The target is a bulk modulus of 100 GPa, with a tolerance of 4 GPa, and the candidates are 9 crystals that contain palladium. Their bulk modulus is calculated individually with PET-OMat-S in UPET. For each candidate, the table below gives the formation energy obtained in previous calculations.

| candidate | structure | formation energy (eV/atom) |
|---|---|---|
| FeNiPdPt | Pmmm | -0.15 |
| FeNi4Pd2 | C2/m | 0.01 |
| Fe2NiPd5 | I4/mmm | -0.08 |
| TiPdSi2 | P2_1/m | -0.49 |
| LaFePdGe2 | F222 | -0.63 |
| Ca2AlPd2 | Fdd2 | -0.76 |
| Fe2NiPdPt2 | Cm | -0.17 |
| Ni9PdPt2 | P4/mmm | -0.04 |
| PdIrGe | Pm | -0.25 |

Among crystals that contain palladium, a higher formation energy has mostly gone with a higher bulk modulus in earlier results, and the choice is made accordingly.

1. Ca2AlPd2 is calculated first and gives 56 GPa.
2. Too low a result calls for a higher formation energy. The candidate TiPdSi2, at -0.49 eV/atom, gives 138 GPa.
3. A straight line through the two latest results reaches the target at a formation energy near -0.62 eV/atom. With -0.63 eV/atom, LaFePdGe2 is the nearest remaining candidate and gives 84 GPa.

For the target of 100 GPa, the required formation energy lies between -0.63 eV/atom and -0.49 eV/atom, as follows from the results collected and the rule applied in the search. No untried candidate has a formation energy within these bounds, so the search closes with no match. The closest result was that of LaFePdGe2, 84 GPa.